# Screening crystals that contain silicon for a target transverse speed of sound

The target is a transverse speed of sound of 3.5 km/s, within 0.1 km/s, among 13 crystals that contain silicon. The transverse speed of sound is obtained for one candidate at a time from PET-MAD-S 1.6 calculations in UPET. The following table lists the mean nearest-neighbour distance of the candidates, taken from earlier calculations.

```
candidate          mean nearest-neighbour distance (Å)
Si4GeSn5 (R3m)                                  2.5633
NbVSiC (R3m)                                    2.2188
TaNbSi2 (R-3m)                                  2.5534
Zr3TaSi2Ge2 (Pm)                                2.6050
Si5Ge7 (Pm)                                     2.3908
YFe2Si2 (I4/mmm)                                2.4076
Be2SiSnSb3As (P1)                               2.4019
NaCuSi (P6_3/mmc)                               2.5850
HfSi3Pb2N8 (C2)                                 1.8099
Si3PbC4 (Cm)                                    1.9295
Ti2TaNbSi4 (Pmm2)                               2.5868
Si2P2O (Cmc2_1)                                 1.8814
TaSiC2 (P-4m2)                                  1.9595
```

Earlier results for crystals that contain silicon show that those with a larger mean nearest-neighbour distance mostly have a lower transverse speed of sound. This guides the choice of candidates.

For Si3PbC4, the first candidate, the calculated transverse speed of sound is 4.7 km/s. The result lies above the target. Moving to a larger mean nearest-neighbour distance, the next candidate is YFe2Si2, at 2.4076 Å, and it gives 3.6 km/s. The search is complete, since this crystal meets the target, 3.5 km/s.